Target: an electron affinity of 4.4 eV, within 0.1 eV. Candidates: 10 films that contain lead. Each is calculated in turn with LDA in GPAW. Relaxation of the structures was done earlier, with rev-vdW-DF2. Earlier calculations give the band gap of each candidate:

| candidate | film | band gap (eV) |
|---|---|---|
| PbSe(110) | 13 Å, Pb at the surface | 0.8 |
| Pb2Cl3F(001) | 9 Å, F at the surface | 3.7 |
| SnPb2Se3(110) | 13 Å, Sn at the surface | 0.7 |
| PbCl2(001) | 9 Å, Cl at the surface | 3.2 |
| GePbS2(110) | 8 Å, Ge at the surface | 0.8 |
| PbS(110) | 8 Å, Pb at the surface | 1.2 |
| PbSnS2(110) | 8 Å, Sn at the surface | 1.1 |
| GePb2Se3(110) | 13 Å, Ge at the surface | 0.5 |
| Pb2BrCl3(001) | 9 Å, Br at the surface | 3.0 |
| ZnPbS2(110) | 8 Å, Zn at the surface | 0.4 |

For films that contain lead, earlier results indicate that the electron affinity is mostly smaller where the band gap is larger. The search uses this to decide which candidate to try.

1. PbSe(110) is calculated first. It gives 4.2 eV.
2. Too low, so the search moves to a smaller band gap. GePb2Se3(110) has 0.5 eV and gives 5.0 eV.
3. Linear estimate: a band gap of about 0.7 eV. Nearest remaining candidate: SnPb2Se3(110), with 0.7 eV. Result: 4.5 eV.

This is the one that was looked for, with the target of 4.4 eV met.